The question here concerns NaBr (rock salt): for what strain along [001] under uniaxial stress is its transverse strain equal to −0.16 %, within 0.03 %? I address it with r2SCAN, as implemented in GPAW. Calculations are available only at the following settings: -2, -1, +1 and +2 %.

I started the search at −1 %, where the value comes out as 0.17 %. The value so far is too high. Since a crystal that is stretched in one direction usually shrinks across it, I move to +2 %, which gives −0.32 %.

The straight line through the previous two results meets the target near +1.0 %. I chose +1 % as the closest setting and obtained −0.16 %. This meets the target of −0.16 % within the tolerance, which concludes the search.